The question was which of 9 crystals of the CsCl type has a minimum direct gap of 0.85 eV, within 0.10 eV. I calculated the minimum direct gap one candidate at a time with TPSS in VASP. From calculations done before, the volume per atom of each candidate is as follows:

| candidate | volume per atom (Å³) |
|---|---|
| RbBr | 36.968 |
| TlBr | 31.855 |
| CsBr | 42.075 |
| InI | 36.335 |
| TlI | 37.850 |
| InBr | 30.503 |
| RbI | 45.355 |
| NaI | 33.204 |
| CsI | 50.761 |

Earlier results for crystals of the CsCl type show that those with a larger volume per atom mostly have a larger minimum direct gap as well, so I used that to guide the choice.

The first candidate was RbI, and its minimum direct gap came out as 3.92 eV. Since the result was too high, I moved to a crystal with a smaller volume per atom, InBr (30.503 Å³), and got 0.91 eV. That puts it within the tolerance, so I stopped the search with this crystal.